A search through crystals that contain silicon for a wanted formation energy

To find the crystal among 10 crystals that contain silicon whose formation energy is -0.5872 eV/atom, within 0.0600 eV/atom, the candidates were calculated one by one with the unnamed code at the PBEsol level.

The table below gives the mean nearest-neighbour distance for each candidate, taken from earlier calculations.

| candidate | structure | mean nearest-neighbour distance (Å) |
|---|---|---|
| Ca2SiGeN4 | I-4 | 1.9343 |
| ZrTi3Si8 | Cm | 2.4967 |
| SiGe2SnO8 | P1 | 1.7296 |
| LaRuSi | P4/nmm | 2.6341 |
| AlCu6Si | Pmm2 | 2.5200 |
| NbRuSi | half-Heusler | 2.5353 |
| PdPt5Si5Ge | Pmm2 | 2.4460 |
| Nb2VSi6 | C222 | 2.5182 |
| HfSi5N8 | R-3m | 1.8426 |
| ZrSiGe2O8 | Cmm2 | 1.8543 |

The choice of candidates was guided by earlier results for crystals that contain silicon, which show that those with a larger mean nearest-neighbour distance mostly have a higher formation energy as well.

The first calculation was done for ZrTi3Si8, and the result is -0.6739 eV/atom. This is too low, so the next candidate should have a larger mean nearest-neighbour distance: NbRuSi, with a mean nearest-neighbour distance of 2.5353 Å, which gives -0.3266 eV/atom. This is too high, so the next candidate should have a smaller mean nearest-neighbour distance: Nb2VSi6, with a mean nearest-neighbour distance of 2.5182 Å, which gives -0.6178 eV/atom. This value is sufficiently close to the target, so this crystal is the one the search was aiming for.